Here the task is to tune the share of Ge replaced by Si until the lattice parameter a of GeSn (Imm2) is 4.2904 Å, within 0.0050 Å. The runs are done with PBE in VASP. The available runs cover 0, 25, 50, 75 and 100 %, and no other settings.

Starting at 0 %, we obtain 4.3914 Å. With 25 %, the next run gives 4.3639 Å. This is the only direction left, because the first run used the last setting at one end of the range and its value was too high. Drawing a straight line through the last two results, we expect the target at about 92 %. We run at the closest available setting, 100 %, and get 4.2880 Å. We are within the tolerance now, so the search stops here after three runs.